**Which of the crystals that contain phosphorus has the band gap we are after?**

Out of 15 crystals that contain phosphorus, which one comes to a band gap of 0.84 eV, within 0.06 eV? We check the candidates one after another with LDA in VASP 6.6.1. We can start from earlier results, which give the following values of volume per atom for the candidates.

| candidate | structure | volume per atom (Å³) |
|---|---|---|
| BP | P6_3/mmc | 17.2 |
| GaInP2 | Cm | 22.0 |
| AlP | wurtzite | 20.1 |
| ZnSnP2 | I-42d | 21.7 |
| ZrP2 | Pnma | 16.0 |
| GaP | rock salt | 16.1 |
| LaRuPO | P4/nmm | 16.5 |
| InP | rock salt | 19.9 |
| InP3 | R-3m | 19.1 |
| BP | rock salt | 9.7 |
| Ca3AsP | Pm-3m | 28.3 |
| YPd2P2 | I4/mmm | 15.7 |
| ZnGeP2 | I-42d | 19.2 |
| GaP | wurtzite | 19.6 |
| AlP | zinc blende | 20.2 |

Among crystals that contain phosphorus, a larger volume per atom has mostly gone together with a larger band gap in earlier results. That helps decide which candidate to try.

Our first calculation, for GaP (rock salt), gives 0.00 eV.

The value lies below the target. A crystal with a larger volume per atom should help, so ZnSnP2 (21.7 Å³) is next, giving 0.84 eV.

This crystal fits the target of 0.84 eV, and the search ends here.